Objective: identify which of 11 crystals of space group Pmm2 that contain molybdenum has a maximum instantaneous d-shell moment of 1.781 μB, within 0.003 μB. The maximum instantaneous d-shell moment is calculated for one candidate at a time with PBEsol+DMFT in w2dynamics 1.1.5 on the bands of Quantum ESPRESSO 7.5. The geometries are those obtained from an earlier relaxation with r2SCAN. The calculations assume a paramagnet at 600 K. Values of maximum lasting d-shell moment for all candidates are available from earlier calculations and are given in the table.

| candidate | max. lasting moment of a d shell (μB) |
|---|---|
| Ti2WMoSi4 | 0.12 |
| Mo2AsN | 0.17 |
| TaMoCN | 0.00 |
| TaMoC2 | 0.14 |
| Ta2WMoC4 | 0.08 |
| WMoN2 | 0.08 |
| TaMoN2 | 0.10 |
| WMoSiC | 0.10 |
| AgPtMo2 | 0.13 |
| CuPtMo2 | 0.12 |
| Ta2WMoN4 | 0.12 |

For crystals of space group Pmm2 that contain molybdenum, earlier results indicate that maximum lasting d-shell moment and maximum instantaneous d-shell moment mostly rise together: a larger maximum lasting d-shell moment goes with a larger maximum instantaneous d-shell moment. This relation is used to select candidates.

Candidate 1: TaMoCN. Calculated maximum instantaneous d-shell moment: 1.684 μB.

The value is too low. AgPtMo2, with its larger maximum lasting d-shell moment of 0.13 μB, is calculated next and yields 1.780 μB.

The value lies within the tolerance around the target of 1.781 μB, so this crystal is the one sought.